The goal is the pressure that brings the density of SbTe3 (R3m) to 7.611 g/cm³, with a tolerance of 0.050 g/cm³. The runs use PBE+D3 in CP2K 2026.2. We can run calculations only at 0, 2, 4 and 8 GPa.

The first run, at 0 GPa, gives 6.590 g/cm³.

Because pressure raises the density, a result that is too low points to 2 GPa as the next setting. That run gives 6.862 g/cm³.

A linear estimate from the last two runs puts the target near 7.5 GPa. We run at 8 GPa, the closest available setting, and obtain 7.589 g/cm³.

This value falls within the tolerance, and the search concludes.